Here we search for one setting. What pressure brings the change in volume per atom of Sr2CaTi3O9 (P4/mmm) to -0.886 %? We accept any result within 0.100 %. The runs use LAMMPS 22 Jul 2025 with rigid-ion Morse. The answer must come from the settings we can actually run. Those are 1.5, 3, 4.5 and 6 GPa, and only those.

Run one, at 4.5 GPa, gives -2.445 %.
The value is below the target. With a single point we cannot yet see the direction. We try 6 GPa. The result is -3.188 %.
From a straight line through the last two results, we expect the target near 1.4 GPa. The nearest setting on offer is 1.5 GPa. There we get -0.854 %.
That meets the tolerance. No further runs are needed.